Calculations with PBE in VASP are used to answer one question: at which biaxial strain in the (001) plane does HfTi3N4 (C2/m) reach a volume per atom of 10.82 Å³, within 0.03 Å³? Runs can only be made at 0, +1.5, +3 and +4.5 %.

We start at 0 %. The result is 10.18 Å³. Here the result is too low. Since stretching a crystal usually gives it more volume, we can tell where to look rather than guess. The next run uses +3 %, and it yields 10.60 Å³. A straight line through the last two runs reaches the target at about +4.6 %. The nearest available setting is +4.5 %, which gives 10.82 Å³. The result lies within the tolerance, so no further runs are needed.

All runs mentioned above are shown in the table below. Their order follows the order of the work.

```
strain (%)  volume per atom (Å³)
0                          10.18
3                          10.60
4.5                        10.82
```